We search 10 films that contain cadmium for one with a band gap of 2.04 eV, give or take 0.06 eV, running PBEsol in the unnamed code for one candidate at a time. For each candidate, the mean nearest-neighbour distance is already known from earlier calculations. The table collects these values.

```
candidate	crystal structure	film	mean nearest-neighbour distance (Å)
Cd4Se3S(010)	Cm	6.4 Å	2.5387
CdGeAs2(110)	I-42d	16.8 Å	2.4727
Zn2Cd3Se2S3(11-20)	R3m	8.1 Å	2.3944
Be4CdSe2S3(11-20)	R3m	3.6 Å	2.0729
CdSe(10-10)	wurtzite	11.2 Å	2.5846
Mg3Zn2CdO6(10-10)	P31m	5.0 Å	1.9155
ZnCdTe2(010)	Cm	8.8 Å	2.6393
HfCdO3(11-20)	R3c	5.5 Å	2.0221
CdSnSb2(11-20)	R3m	4.6 Å	2.7480
Zn2CdHg2Te5(010)	Imm2	4.5 Å	2.6503
```

The choice follows a trend from earlier results: in films that contain cadmium, the mean nearest-neighbour distance and band gap mostly move in opposite directions, so a larger mean nearest-neighbour distance points to a smaller band gap.

First candidate: Zn2CdHg2Te5(010). Its band gap comes out at 1.50 eV. The result lies below the target. Next is Zn2Cd3Se2S3(11-20), whose mean nearest-neighbour distance is smaller (2.3944 Å), and it yields 1.70 eV. Linear estimate: a mean nearest-neighbour distance of about 1.9594 Å. Nearest remaining candidate: Mg3Zn2CdO6(10-10) (1.9155 Å). Result: 2.10 eV. This crystal is the one the search looks for, so it stops here.